The task in this entry is to find, among 9 crystals that contain tin, one whose density is 8.559 g/cm³ within 0.200 g/cm³. Each candidate is calculated separately with PBE in GPAW 26.7.0.

For every candidate I already have the mean atomic mass, as the following table shows.

```
candidate           mean atomic mass (u)
Cu2AgSn (P3m1)                      88.4
CsRbSnBr6 (F-43m)                   90.7
SnO2 (I-4)                          50.2
ZrSn2PbO6 (P4/mmm)                  63.2
SnPb4SeS4 (Imm2)                   115.5
TaSn (WC type)                     149.8
ZnNiRuSn (P4mm)                     86.0
Y2NiSnS6 (P-6m2)                    54.8
Sn4Te3S5 (R3m)                      84.8
```

For crystals that contain tin, earlier results show that a higher density mostly comes with a higher mean atomic mass. This guides my choice among the candidates.

Y2NiSnS6 comes first and gives 3.884 g/cm³.

The result stays under the target, so the next candidate should have a higher mean atomic mass. For SnPb4SeS4, with 115.5 u, I get 7.054 g/cm³.

The linear estimate through the last two points is a mean atomic mass of 144.3 u. The nearest candidate still open is TaSn, with 149.8 u. The result is 8.577 g/cm³.

This crystal fits 8.559 g/cm³, and it ends the search after three runs.